At which strain along [100] under uniaxial stress does the minimum direct gap of Ge2TeSe (Pmc2_1) reach 0.60 eV, within 0.01 eV? Calculations with LDA in GPAW are used to answer this question. Before these calculations, the structures were relaxed with a different method, rev-vdW-DF2. Calculations are available only at the following settings: -3.6, -2.4, -1.2 and 0 %.

At 0 %, the starting point, the calculation returns 0.41 eV. With the extreme setting of the first run giving too low a result, every remaining candidate lay on a single side of it. Of these, -1.2 % was tried next, and the calculation returned 0.45 eV. The step helped but fell short, so the setting is pushed on to -3.6 %, giving 0.60 eV. This meets the target within the tolerance, and three runs were needed in all.

The following table summarises each of these runs in turn, from the first to the last.

| strain (%) | minimum direct gap (eV) |
|---|---|
| 0 | 0.41 |
| -1.2 | 0.45 |
| -3.6 | 0.60 |